Search over 11 crystals that contain nitrogen. Target effective electron mass: 2.64 mₑ within 0.10 mₑ. Each candidate is a separate PBE calculation in CP2K 2026.2.

Table of minimum direct gaps, one per candidate, from earlier calculations:

```
candidate    structure  minimum direct gap (eV)
Ga2InBN4            Pm                    1.223
KNO3               R3m                    2.918
B4PN3               Cm                    2.148
Sc2InBN4          R-3m                    1.777
SiGe4SnN8         C2/m                    1.239
Zr3N4            I-43d                    1.663
In3B2N5            R3m                    0.425
Hf2GeN4         P2_1/m                    1.549
TaNbAl2N4O2         P1                    2.955
TiCdSbN           P3m1                    0.804
Si3GeSn2N8          Pm                    2.026
```

Among crystals that contain nitrogen, a larger minimum direct gap mostly goes with a larger effective electron mass. This is known from earlier results. The search uses it to pick candidates.

The search starts with Hf2GeN4, which gives 0.41 mₑ.

The value is too low, so the search moves to a larger minimum direct gap. KNO3 has 2.918 eV, and its result is 2.62 mₑ.

This is the crystal that was looked for. The search ends here.